The question is at which biaxial strain in the (0001) plane the volume per atom of Si3Sn (P3m1) reaches 24.605 Å³, within 0.080 Å³. Calculations with PBEsol in CP2K answer it. Runs are available only at -2, -1, 0, +1 and +2 %.

Run one is at -2 % and gives 23.069 Å³.

So far the result is too low. Because stretching a crystal usually gives it more volume, the search moved to 0 %. That run gave 23.832 Å³.

A linear estimate from the last two runs puts the target near +2.0 %. The closest setting is +2 %, which gives 24.624 Å³.

No further runs are needed. The tolerance is met.